# Among crystals that contain tin, a crystal with the wanted band gap

This search covers 12 crystals that contain tin and looks for a band gap of 2.904 eV within 0.090 eV, using SCAN as implemented in VASP 6.6.1 for one candidate after another. We did not relax the structures again here. They come from an earlier relaxation with PBEsol.

For every candidate we already know the mean atomic mass. It is listed below.

<table>
<tr><th>candidate</th><th>structure</th><th>mean atomic mass (u)</th></tr>
<tr><td>Si2GeSnO8</td><td>Pmmm</td><td>31.29</td></tr>
<tr><td>Si6Ge5Sn</td><td>P3m1</td><td>54.20</td></tr>
<tr><td>Si7Sn</td><td>P-4m2</td><td>39.41</td></tr>
<tr><td>SnS2</td><td>I4/m</td><td>60.94</td></tr>
<tr><td>SnPbTeSe</td><td>R3m</td><td>133.12</td></tr>
<tr><td>Ni3PdSn4</td><td>Pm</td><td>94.67</td></tr>
<tr><td>CaSn2PbO6</td><td>P4/mmm</td><td>58.07</td></tr>
<tr><td>MnSnPN</td><td>P3m1</td><td>54.66</td></tr>
<tr><td>Si4Ge6SnPb</td><td>Pmm2</td><td>72.84</td></tr>
<tr><td>Mg2SiSnN4</td><td>Ama2</td><td>31.43</td></tr>
<tr><td>Si3GeSn</td><td>R3m</td><td>55.12</td></tr>
<tr><td>SiGeSn2O8</td><td>Pm</td><td>38.84</td></tr>
</table>

For crystals that contain tin, earlier results show a band gap that is mostly smaller where the mean atomic mass is higher. We let this guide which candidate to try.

1. First up is Si7Sn, with a result of 0.489 eV.
2. To bring the value up we choose a lower mean atomic mass: Si2GeSnO8 has 31.29 u and gives 2.954 eV.

That meets the target of 2.904 eV within the tolerance, and the search stops here.